### Matching a required minimum direct gap within a set of crystals of three elements

Target: a minimum direct gap of 2.263 eV, within 0.100 eV, among 10 crystals of three elements. Each candidate is calculated with HSE06 in VASP, one after the other. The crystal structures were relaxed beforehand with a different method, r2SCAN.

Already known for every candidate is the mean atomic mass, listed here:

| candidate | mean atomic mass (u) |
|---|---|
| Mg3BN3 (P4/mmm) | 17.96 |
| Rb2SeCl6 (Fm-3m) | 51.40 |
| ZnCd2Se3 (P3m1) | 87.85 |
| TiPbN2 (P4/nmm) | 70.77 |
| Ag2PdO2 (Immm) | 70.83 |
| Sr3Ga2O6 (I4/mmm) | 45.30 |
| Ba2AuN (R3m) | 121.41 |
| Si6GeC5 (P31m) | 25.10 |
| Hf4GeSn3 (P-43m) | 142.84 |
| TlSiP (R3m) | 87.81 |

In crystals of three elements, the minimum direct gap is mostly smaller when the mean atomic mass is higher, as earlier results show. The search uses this trend to pick candidates.

Calculation of Hf4GeSn3 comes first and gives 0.324 eV.

Since the value is below the target, a crystal with a lower mean atomic mass is chosen next. This is Ag2PdO2, at 70.83 u, and it gives 2.261 eV.

This crystal meets the target of 2.263 eV, found after two runs.